Among 13 crystals that contain hydrogen, one with a band gap of 3.36 eV, within 0.10 eV, was sought. Candidates were calculated one after another with r2SCAN+D3(BJ), using GPAW. Structural relaxation had been done beforehand with PBE+D3(BJ). Below, the already known mean atomic mass is listed for every candidate.

| candidate | structure | mean atomic mass (u) |
|---|---|---|
| K2CaH2Cl2 | P4/mmm | 27.3 |
| Rb3HI2 | P4/mmm | 85.2 |
| Na2CaH2Cl2 | P4/mmm | 22.7 |
| K3HI2 | P4/mmm | 62.0 |
| Cs2CaH2Cl2 | P4/mmm | 54.1 |
| H6CNF | R3m | 5.7 |
| Cs3HI2 | P4/mmm | 108.9 |
| Na3HI2 | P4/mmm | 54.0 |
| MgH2O2 | P-3m1 | 11.7 |
| AlHO2 | Pmn2_1 | 15.0 |
| CaH2O2 | P-3m1 | 14.8 |
| LiH4C3N3O4 | P-1 | 10.2 |
| NaH4C3N3O4 | P-1 | 11.3 |

For crystals that contain hydrogen, earlier results indicated that the band gap was mostly smaller where the mean atomic mass was higher. This rule guided the search. First, Rb3HI2 was taken, giving a band gap of 3.73 eV. The result was too high, so a crystal with a higher mean atomic mass was taken next: Cs3HI2, whose mean atomic mass is 108.9 u. It gave 3.36 eV. The crystal therefore met the requirement, and the search stopped here.